For NbP (I4_1md), we look for the share of Nb replaced by Ta at which the bulk modulus comes to 203.1 GPa within 0.9 GPa. All runs use PBEsol and are done in the unnamed code. Runs can be done at 0, 25, 50, 75 and 100 %, but not at any setting in between or beyond.

Our starting point is 75 %, which gives 214.8 GPa.

That is too high, and one run does not show which way to go, so a second run is made at 50 %. It gives 210.5 GPa.

Drawing a straight line through the last two points puts the target near 7 %, so we run at 0 %, the closest setting available, and get 202.5 GPa.

That is close enough to the target of 203.1 GPa, so the search ends after three runs.